## Matching a wanted density in YScAlN3 (I4mm) by changing the pressure

The task is to find the pressure at which YScAlN3 (I4mm) has a density of 4.944 g/cm³, within 0.010 g/cm³. I use PBE calculations in VASP for it. I can run the calculations at 0, 3, 6, 9 and 12 GPa and at no other settings.

The first result, at 0 GPa, is 4.675 g/cm³.

So far the value comes out too low. I choose 6 GPa next because pressure raises the density, and it gives 4.835 g/cm³.

The linear estimate from the last two runs puts the target at about 10.1 GPa. At 9 GPa, the closest setting I can use, the value is 4.908 g/cm³.

Since the last step goes the right way without getting there, I try 12 GPa, further on, and get 4.978 g/cm³.

Although 4.944 g/cm³ falls between the results for the neighbouring settings 9 GPa and 12 GPa, neither of them comes within the tolerance, so the search ends without a match. Of the two, 12 GPa comes closest with 4.978 g/cm³, and interpolating linearly between them puts the target near 10.5 GPa.